The task: among 13 crystals of space group Fddd, find a crystal with a formation energy of −0.446 eV/atom, within 0.090 eV/atom. VASP with PBE+U calculates one candidate after another.

The known mean atomic mass of all candidates appears in the following table.

| candidate | mean atomic mass (u) |
|---|---|
| Na3Ca2VO6 | 25 |
| K3Ca2VO6 | 29 |
| Mn2CdO4 | 41 |
| EuOs2B2 | 111 |
| BaMn2As2O10 | 37 |
| Na4Ni2O5 | 26 |
| EuIr2C2 | 112 |
| LiMnO2 | 23 |
| Mg2VAg3O6 | 43 |
| BaCr2P2O10 | 31 |
| Mn2HgO4 | 53 |
| Eu2CdSi3 | 83 |
| CdNi2P2O8 | 32 |

Among crystals of space group Fddd, a higher mean atomic mass mostly goes with a higher formation energy, as earlier results show. The search uses this to choose its candidates.

For Mn2CdO4, the first candidate, the calculated formation energy is −1.870 eV/atom.

Since the value is too low, we choose EuOs2B2, with a higher mean atomic mass of 111 u. The calculation gives −0.208 eV/atom.

Too high, so we pick a crystal with a lower mean atomic mass, namely Eu2CdSi3 at 83 u. It yields −0.407 eV/atom.

The crystal thus fulfils the condition, and the search ends after three runs.